The pressure at which the volume per atom of B4As2PN (Pmm2) reaches 14.78 Å³, within 0.10 Å³, is sought. It is determined by calculations with PBE+D3(BJ) in VASP 6.6.1. The available settings are restricted to 0, 1.5, 3, 4.5 and 6 GPa.

The first run, at 6 GPa, gives 12.74 Å³. Because pressure lowers the volume per atom, a value that is too low indicates on which side the search should continue. Accordingly, 3 GPa is tried next, and 13.40 Å³ is obtained.

The direction is correct, but a larger step is needed. At 0 GPa, a value of 14.77 Å³ is found. Agreement with the target within the tolerance is reached, and the search is closed, three runs having been made.